Runs with PBEsol in VASP determine at which strain along [001] under uniaxial stress the density of SrSe (rock salt) comes to 4.72 g/cm³, within 0.01 g/cm³. The available settings are limited to -2.4, -1.2, 0, +1.2 and +2.4 %.

At 0 % the result is 4.63 g/cm³. The current value is too low. It is known that stretching a crystal usually lowers its density. The next setting is therefore -2.4 %, giving 4.72 g/cm³. This is within the tolerance. The search is complete after two runs.